Calculations with PBE in the unnamed plane-wave code, performed for one candidate at a time, were used to find which of 10 crystals that contain iridium has a density of states near the Fermi level of 1.06 states/eV per atom, within 0.04 states/eV per atom.

The mean nearest-neighbour distance of each candidate, known from earlier calculations, is listed in the following table.

| candidate | structure | mean nearest-neighbour distance (Å) |
|---|---|---|
| V3Ir | Pm-3n | 2.462 |
| NbCo3Ir3Mo | Pm | 2.601 |
| CoIrRuSi6 | P3m1 | 2.371 |
| NiIr2Si6 | Immm | 2.394 |
| Al2CuIr | Cmme | 2.563 |
| FeNi3PtIr3 | P-4m2 | 2.580 |
| TiCo3Ir3Mo | Pm | 2.589 |
| RhIr3 | C2/m | 2.716 |
| Ti4CrFe2Ir | R3m | 2.545 |
| Ti3Ir | Pm-3n | 2.582 |

Earlier results for crystals that contain iridium show that those with a larger mean nearest-neighbour distance mostly have a higher density of states near the Fermi level, and this trend guided the choice of candidates.

1. For CoIrRuSi6, the first candidate, the calculated density of states near the Fermi level is 0.36 states/eV per atom.
2. Being too low, the value calls for a larger mean nearest-neighbour distance. For Ti4CrFe2Ir, with 2.545 Å, the result is 0.61 states/eV per atom.
3. With the value below the target, we turned to NbCo3Ir3Mo, whose mean nearest-neighbour distance is larger at 2.601 Å, giving 0.72 states/eV per atom.
4. The result falls short of the target. Moving to a larger mean nearest-neighbour distance, we calculated RhIr3 (2.716 Å) and obtained 1.03 states/eV per atom.

Accordingly, this is the crystal being sought, found after four runs.